Controlling the elastic constant C33 of OsO2 (rutile) through the pressure

The question addressed here was at which pressure the elastic constant C33 of OsO2 (rutile) would equal 675.04 GPa to within 3.00 GPa. It was answered with PET-OMAD-S calculations in UPET 0.3.1. The grid of settings comprised 0, 2.5, 5 and 7.5 GPa only.

Starting at 0 GPa, we obtained 618.52 GPa. The starting run was made at the end of the available range, and its value was too low. Only settings on one side were left, and 5 GPa was tried next. It gave 655.04 GPa.

According to a linear estimate based on the last two runs, the target lay at about 7.7 GPa. The next run was therefore made at 7.5 GPa, giving 673.66 GPa. The value was within the tolerance, and the search was complete after three runs.